### Setting the mean nearest-neighbour distance of TaCo2Mo (Cmmm) through the choice of shear strain between [001] and [100]

For TaCo2Mo (Cmmm), which shear strain between [001] and [100] brings the mean nearest-neighbour distance to 2.621 Å, within 0.001 Å? Each trial is a revTPSS calculation in VASP. The available settings are 0, +1.2, +2.4 and +3.6 %. There are no runs at any other setting.

First run, at 0 %: 2.629 Å. We started at one end of the settings and landed too high. So the search continues on the only side left, with +2.4 %, giving 2.613 Å.

On a straight line through the last two results, the target sits at about +1.2 %. At +1.2 %, the nearest setting, we get 2.621 Å. Inside the tolerance. The search finishes after three runs.

Written out in one place, the runs above in the order they were made:

```
strain (%),mean nearest-neighbour distance (Å)
0,2.629
2.4,2.613
1.2,2.621
```